# Volume per atom of In2AsP (P3m1) as a function of strain along [0001] under uniaxial stress, and where it meets the target

For In2AsP (P3m1), the aim is to find the strain along [0001] under uniaxial stress at which the volume per atom becomes 27.155 Å³, within 0.008 Å³. This was done with GFN1-xTB, using tblite. Keep in mind that we can run it at -1.5, -1, -0.5 and 0 %, and at no other setting.

The first run was at 0 %, with a result of 27.246 Å³.

Up to now the value is too high. It is known that stretching a crystal usually gives it more volume. Following that, the search moves on to −1 %, where the result is 27.150 Å³.

This result is close enough to 27.155 Å³, so no further runs are needed. The search took two runs in total.

An interpolation between the runs suggests that exactly 27.155 Å³ would be reached near −0.948 %.